## Finding the biaxial strain in the (0001) plane that gives In2O3 (R-3c) a chosen minimum direct gap

This section follows a search for the biaxial strain in the (0001) plane at which the minimum direct gap of In2O3 (R-3c) equals 1.532 eV within 0.009 eV, using r2SCAN in VASP. The atomic positions and cell shapes had already been relaxed with PBE before the present calculations. Runs exist for -1, 0, +1 and +2 % and for no other settings, so the question has to be answered on this grid.

Our first run is at 0 %. It gives 1.588 eV.

The result is too high, but from one point we cannot yet see the direction. A second run at -1 % gives 1.635 eV.

A linear estimate based on the last two runs places the target at roughly +1.2 %. At +1 %, the closest setting we can use, the result is 1.529 eV.

The result therefore meets the target of 1.532 eV within the tolerance, and we end the search.